## Locating a wanted Debye temperature among crystals of the Cu3Au type

The question addressed here is which of 11 crystals of the Cu3Au type has a Debye temperature of 343.6 K, within 10.0 K. The Debye temperature is calculated with PET-OMAD-S in UPET 0.3.1 for one candidate at a time.

As a starting point, the table below collects the mean nearest-neighbour distance of each candidate, as obtained in earlier calculations.

| candidate | mean nearest-neighbour distance (Å) |
|---|---|
| PtIr3 | 2.72 |
| CdAu3 | 2.91 |
| CuRh3 | 2.64 |
| Cu3Rh | 2.57 |
| Li3As | 2.75 |
| TiZn3 | 2.73 |
| AgIr3 | 2.74 |
| LiLa3 | 3.52 |
| HfAl3 | 2.87 |
| PdIr3 | 2.71 |
| Zn3Au | 2.74 |

Earlier results for crystals of the Cu3Au type show that those with a larger mean nearest-neighbour distance mostly have a lower Debye temperature, and this trend guides the choice of candidates.

The search begins with LiLa3, whose Debye temperature comes out as 137.0 K.

Since this is too low, a crystal with a smaller mean nearest-neighbour distance is taken next: CdAu3, with a mean nearest-neighbour distance of 2.91 Å, which gives 138.2 K.

Because the value is below the target, CuRh3 is tried next, since its mean nearest-neighbour distance of 2.64 Å is smaller. It returns 417.2 K.

Drawing a straight line through the two most recent results places the target near a mean nearest-neighbour distance of 2.71 Å, so PdIr3, the closest of those left at 2.71 Å, is calculated next and yields 392.9 K.

From a straight line through the last two results, the target should correspond to a mean nearest-neighbour distance of roughly 2.85 Å, and the nearest remaining candidate, HfAl3 with 2.87 Å, gives 349.1 K.

This is accordingly the crystal that the search set out to find.